The target is a mean nearest-neighbour distance of 2.558 Å, within 0.009 Å, among 13 crystals of the Cu3Au type that contain iridium. Calculations with PBE in VASP 6.6.1 were done for one candidate at a time.

For each candidate, the known mean atomic mass is shown in the table below.

```
candidate  mean atomic mass (u)
Ir3Si                       151
Ni3Ir                        92
Pd3Ir                       128
HfIr3                       189
Pt3Ir                       194
TaIr3                       189
RhIr3                       170
CrIr3                       157
Co3Ir                        92
AgIr3                       171
IrRu3                       124
PdIr3                       171
Rh3Ir                       125
```

In earlier results for crystals of the Cu3Au type that contain iridium, the mean atomic mass and the mean nearest-neighbour distance mostly rise together, with a higher mean atomic mass going with a larger mean nearest-neighbour distance, and this guided the choice. I began with CrIr3, which gives 2.701 Å. The value is above the target, so the next candidate has a lower mean atomic mass. This is Ni3Ir (92 u), which gives 2.556 Å. Since this is within the tolerance, the search ended here with the crystal that was being looked for, having needed two runs.